The task is to find, among 13 crystals of space group Pnma, a crystal whose minimum direct gap is 5.67 eV within 0.30 eV. Each candidate is calculated in turn with HSE06@PBE, using GPAW. All geometries were taken from earlier relaxations with PBE.

We start from the following table, which gives the known mean atomic mass of each candidate.

```
candidate	mean atomic mass (u)
LiNbO3	30
SrF2	42
SrSnO3	51
HfO2	70
PbAs2S4	69
KSn3P3	70
Sr2Si	68
MgSiO3	20
BiSeCl	108
BaCO3	39
BiSI	123
CdSnO3	56
SrCaSi	52
```

We are guided by earlier results for crystals of space group Pnma: within this group, a higher mean atomic mass mostly goes with a smaller minimum direct gap.

1. Starting with Sr2Si, the calculation gives 0.86 eV.
2. The result is below the target. The next candidate should have a lower mean atomic mass, and MgSiO3, at 20 u, gives 7.51 eV.
3. From a linear estimate, a mean atomic mass of about 33 u should hit the target. Of the remaining crystals, LiNbO3 is closest at 30 u, and its result is 4.15 eV.

After three runs, the position is as follows. The search rule and the values already obtained place the wanted mean atomic mass between 20 u and 30 u, yet no remaining candidate lies within those limits. The nearest we came was LiNbO3, with 4.15 eV.